This search covers 10 crystals that contain lithium. The aim is a band gap of 3.14 eV, with a tolerance of 0.10 eV, and the band gap is computed with PW91 in PySCF 2.15.1 for one candidate at a time. We did not relax the structures with the same method. They had been relaxed with PBEsol before these calculations. The mean atomic mass is already known for each candidate and is listed in the table below.

```
candidate	structure	mean atomic mass (u)
LiH	rock salt	4.0
Li2O	antifluorite	10.0
LiZn	CsCl type	36.2
LiGd	CsCl type	82.1
Li2ZrN2	P-3m1	26.6
LiAu	CsCl type	102.0
LiCu	CsCl type	35.2
Li3N	P6/mmm	8.7
LiNi	CsCl type	32.8
Li3BiS3	R3c	46.6
```

For crystals that contain lithium, previous results suggest that the mean atomic mass and the band gap tend to move in opposite directions: a higher mean atomic mass mostly means a smaller band gap. The search makes use of this. We started with Li2ZrN2, which gives 1.77 eV. That is too low, so the next candidate should have a lower mean atomic mass. We chose LiH, whose mean atomic mass is 4.0 u, and it gives 3.19 eV. This is within the tolerance, so this crystal is the one sought.